## Which of the crystals that contain nitrogen has the wanted effective electron mass

Using r2SCAN in VASP, we calculate the effective electron mass of 11 crystals that contain nitrogen one by one until we find an effective electron mass of 0.206 mₑ within 0.020 mₑ. The table below lists the minimum direct gap for each candidate, taken from earlier calculations.

| candidate | minimum direct gap (eV) |
|---|---|
| Ga3InN4 (Cm) | 1.389 |
| AlBAsN (P3m1) | 0.808 |
| Y2Sc3AlN6 (Cm) | 0.905 |
| Sc4AlN5 (R-3m) | 1.717 |
| Y3GeN3O2 (Fmm2) | 2.911 |
| Y3AlN4 (Cm) | 2.256 |
| AlGa2N3 (C2/m) | 1.483 |
| AlGaIn4N6 (P3) | 0.799 |
| Sc3BN4 (P2_1/m) | 0.898 |
| CdCN2 (R-3m) | 2.769 |
| ZrPN3 (Amm2) | 0.966 |

Previous results for crystals that contain nitrogen indicate that the effective electron mass is mostly larger when the minimum direct gap is larger. That helps us choose among the candidates. Starting with Y3AlN4, we find an effective electron mass of 0.330 mₑ. The value exceeds the target, so Sc4AlN5, with a smaller minimum direct gap of 1.717 eV, comes next and gives 0.295 mₑ. The value exceeds the target. Next is Ga3InN4, with a smaller minimum direct gap, namely 1.389 eV. The calculation gives 0.138 mₑ. From the last two results, a linear estimate gives a minimum direct gap of about 1.531 eV. Among the crystals not yet calculated, AlGa2N3 is closest with 1.483 eV. Its result is 0.248 mₑ. After four runs, we can close the search without a hit. The results and the guiding rule place the wanted minimum direct gap between 1.389 eV and 1.483 eV, and no remaining candidate lies there. The nearest value we found belongs to AlGa2N3, with 0.248 mₑ.